The maximum zone-centre phonon frequency without LO shift of Al2Cu (CdI2 type) as a function of biaxial strain in the (11-20) plane: locating the target

This part of the work searches over biaxial strain in the (11-20) plane for Al2Cu (CdI2 type) until its maximum zone-centre phonon frequency without LO shift matches 313 cm⁻¹ to within 2 cm⁻¹, using PET-OMat-S calculations in UPET 0.3.1. We can carry out the calculations at 0, +1.5, +3 and +4.5 %, and at no other settings.

We started at 0 % and got 342 cm⁻¹. A value that is too high from the very end of the range narrows things down to one side. Our next run therefore used +1.5 %, and it returned 324 cm⁻¹. A straight line through the last two runs reaches the target at about +2.4 %. The nearest setting we can use is +3 %, which gives 314 cm⁻¹. With that inside the tolerance, we can stop. The search used three runs altogether.